At which biaxial strain in the (001) plane does the mean nearest-neighbour distance of CrFeAs4 (P2/m) reach 2.405 Å, within 0.001 Å? We answer this with PET-OMat-S calculations in UPET. The available settings are -2, -1, 0, +1 and +2 %. Runs at any other setting are not possible.

The first run, at 0 %, gives 2.398 Å.

From physics we know that stretching a crystal usually moves its atoms apart. The current value is too low, so we move to +1 %. The result is 2.405 Å.

That is within the tolerance, so the search stops here.